At which biaxial strain in the (001) plane does Al2GaIn3N6 (Cm) attain an in-plane stress of 5.48 GPa, to within 0.60 GPa? This was determined from MACE-MPA-0 calculations performed with MACE. Calculations are available only at the following settings: -2.4, -1.2, +1.2 and +2.4 %.

At +1.2 %, the calculation gives 2.66 GPa. It is known that more stretching needs more tensile stress. As the value so far was too low, the search moved to +2.4 %, where the result was 5.17 GPa. With the target of 5.48 GPa reproduced within the tolerance, the search is complete.